For LiCl (rock salt), the biaxial strain in the (110) plane was sought at which the minimum direct gap equalled 6.78 eV to within 0.01 eV. All runs used LDA in SIESTA 5.4.2. The available runs covered -2, -1, 0, +1 and +2 %, and nothing in between or beyond.

The search started at 0 %, which gave 6.71 eV. The result fell short of the target, and a single run did not show which way to go. A second run at -1 % gave 6.75 eV. By linear estimate from the two latest runs, the target lay near -1.8 %. The next run used -2 % and gave 6.78 eV. The result met the target of 6.78 eV within the tolerance, so no further runs were made.

The runs described above are listed below in the order in which they were carried out.

```
strain (%)  minimum direct gap (eV)
0                              6.71
-1                             6.75
-2                             6.78
```